Tuning the band gap of In2O3 (R-3c) by biaxial strain in the (0001) plane

At which biaxial strain in the (0001) plane does In2O3 (R-3c) have a band gap of 0.61 eV? Tolerance 0.02 eV. Runs use PBEsol in SIESTA. Settings are limited to 0, +1.2, +2.4 and +3.6 %. Other values cannot be run.

At 0 % the value is 0.88 eV. The first run used the setting at one end of the range. Its value was too high. Only settings on one side are left, so +2.4 % is next. It gives 0.60 eV. The result is within the tolerance. The search is finished after two runs.